### Selection by maximum zone-centre phonon frequency without LO shift within a set of crystals that contain silicon

We look for a crystal among 8 crystals that contain silicon whose maximum zone-centre phonon frequency without LO shift is 508.84 cm⁻¹, to within 3.00 cm⁻¹. Each candidate is calculated in turn, using PET-OMAD-S in UPET 0.3.1. The known mean atomic mass of each candidate is given in the following table.

```
candidate	mean atomic mass (u)
Nb5Pt3Si8 (Pm)	80
PdPt3Si3Ge (Pm)	106
SiSn (P-6m2)	73
V2SiGe (Pmmm)	51
ZnSiAsP (P3m1)	50
TaVSi2As2 (P4mm)	73
Hf3NbAlSi3 (Pm)	92
SiGe3Sn2 (P3m1)	81
```

Among crystals that contain silicon, a higher mean atomic mass mostly goes with a lower maximum zone-centre phonon frequency without LO shift. The search uses this rule to choose the next candidate.

Candidate one is Hf3NbAlSi3. Its calculated maximum zone-centre phonon frequency without LO shift is 429.59 cm⁻¹. The result falls short of the target. So we choose TaVSi2As2, whose mean atomic mass is lower at 73 u. Its result is 448.76 cm⁻¹. The value is below the target. The next candidate needs a lower mean atomic mass. V2SiGe has 51 u and gives 391.12 cm⁻¹. Contrary to expectation, V2SiGe moved the result away from the target. The mean atomic mass is only a rough guide. We are below the target, so the next crystal should have a lower mean atomic mass. ZnSiAsP fits, with 50 u, and gives 509.59 cm⁻¹. This is the crystal that was looked for. No further candidates need to be checked.